We require a crystal, from 11 crystals that contain gallium, whose formation energy is -2.0597 eV/atom (tolerance 0.0300 eV/atom). Each candidate is calculated in turn with Quantum ESPRESSO at the PBE level.

Each candidate's mean atomic mass is known in advance, as shown here.

| candidate | mean atomic mass (u) |
|---|---|
| Ga4In2As3N3 (Cm) | 64.61 |
| Ga4As3N (Cmmm) | 64.71 |
| Al2GaSbAs2 (P3m1) | 65.88 |
| Ga5In3P8 (P3m1) | 58.80 |
| GaAlAs2 (Pmn2_1) | 61.64 |
| GaP (R-3m) | 50.35 |
| Ga2InSbN4 (P-42m) | 54.01 |
| AlGa5N6 (Cm) | 38.30 |
| GaP3O9 (Cc) | 23.59 |
| AlGa2As3 (C222_1) | 65.20 |
| Al2Ga2PN3 (Cm) | 33.30 |

For crystals that contain gallium, previous results indicate that the formation energy is mostly higher where the mean atomic mass is higher. The choice of the next candidate follows this trend. GaP was calculated first and gives -0.3000 eV/atom. Since the value is too high, the search moves to a lower mean atomic mass and takes Al2Ga2PN3 (33.30 u), which yields -0.5602 eV/atom. The value exceeds the target. We therefore moved to GaP3O9, whose mean atomic mass is lower at 23.59 u, and obtained -2.0642 eV/atom. The result lies within tolerance of the target of -2.0597 eV/atom, so the search closes with this crystal.